Target bulk modulus: 66 GPa, within 5 GPa. Candidates: 8 crystals with the rock-salt structure. Calculated one by one, LDA, CP2K.

The table lists the volume per atom for each candidate. These values come from earlier calculations.

| candidate | volume per atom (Å³) |
|---|---|
| HgO | 13.79 |
| ZrAs | 19.31 |
| TiC | 9.64 |
| ZnO | 9.46 |
| CdO | 12.72 |
| CaSe | 24.61 |
| YSb | 27.76 |
| ScSb | 23.74 |

We pick using a trend seen before in crystals with the rock-salt structure. Those with a larger volume per atom mostly have a lower bulk modulus. The trend is not assumed beyond crystals with the rock-salt structure.

Started with TiC. Got 291 GPa.

Too high. Next comes YSb, whose volume per atom is larger at 27.76 Å³. Its result is 69 GPa.

This is the crystal we were looking for. The search ends.